Using PBEsol in VASP 6.6.1, we determine at which share of W replaced by Mo the lattice parameter c of WO3 (P6/mmm) comes to 3.790 Å, within 0.001 Å. The runs were limited to 0, 33.3, 66.7 and 100 %, and any answer has to be chosen from among these settings.

Run one is made at 0 %. It gives 3.808 Å. The search began at one boundary of the settings, where the value proved too high. Moving to the only side left, it tries 66.7 % and finds 3.797 Å. The direction was right but the step too short. A run further on, at 100 %, gives 3.790 Å. That result is close enough to the target of 3.790 Å, and no further runs are needed.